We searched 9 crystals that contain selenium for a mean nearest-neighbour distance of 2.83 Å (within 0.02 Å). The mean nearest-neighbour distance of each candidate was computed in turn with PET-OMAD-S in UPET. Below, the candidates are listed together with their known mean atomic mass.

| candidate | structure | mean atomic mass (u) |
|---|---|---|
| BiSbTe2Se | C2 | 133 |
| MgSn2SeS2 | I4/mmm | 67 |
| Ge2Sb2Se5 | Cm | 87 |
| BaPbSe2 | P4/mmm | 126 |
| ZnBeCd2Se4 | Pm | 77 |
| Zn3CdTe2Se2 | Cmm2 | 90 |
| Li2In4Bi2Se3S | C2 | 97 |
| Ge6Te3SeS2 | Pmmm | 80 |
| ZnBeSe2 | Pmn2_1 | 58 |

In earlier results for crystals that contain selenium, candidates with a higher mean atomic mass mostly also had a larger mean nearest-neighbour distance, so we let the mean atomic mass steer the search.

First in line is ZnBeCd2Se4. Its mean nearest-neighbour distance is 2.39 Å.

Since the value is too low, the next candidate should have a higher mean atomic mass. We chose BiSbTe2Se, with 133 u, and found 2.83 Å.

The result falls within the tolerance, so this is the crystal the search was after.